Zr2CuOs (P4/mmm): tuning the transverse strain through the strain along [110] under uniaxial stress

The task is to find the strain along [110] under uniaxial stress that brings the transverse strain of Zr2CuOs (P4/mmm) to -0.537 %, within 0.060 %. Each run is a calculation with PBE in VASP 6.6.1. The choice of setting is limited. A run can be made at -1.6, -0.8, +0.8 and +1.6 % only.

A first calculation at -0.8 % yields 0.292 %.

So far the result is too high. It is known that a crystal that is stretched in one direction usually shrinks across it. The search therefore moves to +1.6 %. The value there is -0.549 %. The target of -0.537 % is thus met. The search required two runs.